## Finding the right maximum zone-centre phonon frequency without LO shift among crystals that contain copper

Which of 11 crystals that contain copper has a maximum zone-centre phonon frequency without LO shift of 198.09 cm⁻¹, within 10.00 cm⁻¹? We calculate the maximum zone-centre phonon frequency without LO shift with PBEsol in SIESTA, one candidate at a time.

For each candidate we already know the mean atomic mass. The table lists it.

| candidate | structure | mean atomic mass (u) |
|---|---|---|
| Al2CuRu | P4/mmm | 54.6 |
| CuBi | NiAs type | 136.3 |
| InNiCuAg | F-43m | 86.2 |
| CuAg3 | I4/mmm | 96.8 |
| TaCu | CsCl type | 122.2 |
| TiAlCoCu | P4mm | 49.3 |
| Ni2CuSn | F-43m | 74.9 |
| LiCu2Si | Heusler | 40.5 |
| CuO | P4_2/mmc | 39.8 |
| CuGePF | P4/mmm | 46.5 |
| Cu3AsS4 | P-43m | 49.2 |

We can lean on earlier results for crystals that contain copper. In those, crystals with a higher mean atomic mass mostly had a lower maximum zone-centre phonon frequency without LO shift. The choice follows this trend.

1. First candidate: LiCu2Si. Its maximum zone-centre phonon frequency without LO shift is 454.70 cm⁻¹.
2. This is too high, so we go to a crystal with a higher mean atomic mass. That is TaCu, with 122.2 u. Its result is 161.91 cm⁻¹.
3. The result is too low. We move to a lower mean atomic mass and take CuAg3 (96.8 u). It gives 205.07 cm⁻¹.

That is close enough to 198.09 cm⁻¹. This crystal is the one we wanted.